The elastic constant C12 of GaN (wurtzite) should come to 159 GPa, within 2 GPa. I search over the biaxial strain in the (0001) plane, with PBEsol in Quantum ESPRESSO. Runs are possible at -3, -2, -1 and 0 % only.

Starting point 0 %. Result: 130 GPa.

I started at one end of the available settings and the value was too low. Every remaining setting lies on one side. With -1 % the value is 145 GPa.

From a straight line through the last two runs: about -1.9 %. Next run at -2 %, the closest I can use. Result: 160 GPa.

That meets the target of 159 GPa, and I end the search.